The question here is which pressure gives ZnCdO2 (P3m1) a density of 6.397 g/cm³, within 0.050 g/cm³. It is answered by a series of PBE+U calculations in VASP. Calculations are available only at the settings 0, 5, 10 and 20 GPa.

The initial run is made at 0 GPa and gives 6.109 g/cm³. The value so far is too low. Since pressure raises the density, the next run used 5 GPa, which gave 6.390 g/cm³. That result is within the tolerance, and the search is complete after two runs.